**A crystal with a chosen minimum direct gap among crystals that contain boron**

Task: among 16 crystals that contain boron, find one with a minimum direct gap of 3.8 eV, within 0.1 eV. Method: LDA. Program: CP2K. One candidate per run. The crystal structures were relaxed beforehand with r2SCAN, a different method.

Known mean atomic mass of the candidates:

| candidate | mean atomic mass (u) |
|---|---|
| Al2B3P5 (R3m) | 24.13 |
| Al2BP3 (P3m1) | 26.28 |
| ScAl2B5N8 (Cm) | 16.56 |
| Al2B3N5 (R3m) | 15.64 |
| MgB2H8 (P4_2nm) | 4.91 |
| ScAl2B5P8 (Cm) | 25.05 |
| In5B2N7 (R3m) | 49.55 |
| GaB2N3 (Imm2) | 22.23 |
| Sc5B2N7 (R3m) | 24.60 |
| AlIn2BN4 (Pm) | 40.43 |
| B6O (R-3m) | 11.55 |
| Ga3In2B3N8 (Pm) | 36.46 |
| Al4GaB3As8 (Cm) | 50.59 |
| InBO3 (R-3c) | 34.73 |
| Al5B2N7 (R3m) | 18.18 |
| In5BN6 (P31m) | 55.75 |

For crystals that contain boron, earlier results link mean atomic mass and minimum direct gap. A higher mean atomic mass mostly comes with a smaller minimum direct gap. The choice below follows this.

Start with Al4GaB3As8. The run gives 0.5 eV. The result is too low. Next is a crystal with a lower mean atomic mass: Al5B2N7, with 18.18 u. It gives 3.8 eV. It meets the target of 3.8 eV within the tolerance. The search stops after two runs.